Selection of a crystal by maximum zone-centre phonon frequency without LO shift from crystals that contain lead

Calculations with LDA in VASP are made for one candidate at a time, to find which of 8 crystals that contain lead has a maximum zone-centre phonon frequency without LO shift of 435.37 cm⁻¹ within 30.00 cm⁻¹. The mean nearest-neighbour distance of each candidate is known from earlier calculations and is listed below.

| candidate | structure | mean nearest-neighbour distance (Å) |
|---|---|---|
| ScTaPb2O6 | P4/mmm | 2.1232 |
| SrZr2PbO6 | Fm-3m | 2.2246 |
| Ba2HfPbO6 | P4/mmm | 2.2377 |
| CdPbTe2 | P3m1 | 2.8490 |
| PbO | P4/nmm | 2.3026 |
| Ba2TiPbO6 | Amm2 | 2.1151 |
| HfTi2Pb3O9 | Cm | 2.0141 |
| Pb2SeS | R-3m | 2.9564 |

Earlier results for crystals that contain lead indicate that a larger mean nearest-neighbour distance mostly comes with a lower maximum zone-centre phonon frequency without LO shift, and the candidates are chosen with this in mind.

For Ba2HfPbO6, taken first, the maximum zone-centre phonon frequency without LO shift is found to be 732.63 cm⁻¹.

The result exceeds the target, and a candidate with a larger mean nearest-neighbour distance is therefore chosen, namely CdPbTe2 (2.8490 Å). It yields 151.39 cm⁻¹.

As the value is too low, PbO is calculated next, its mean nearest-neighbour distance being smaller at 2.3026 Å. The result is 443.31 cm⁻¹.

The crystal sought is thus found after three runs.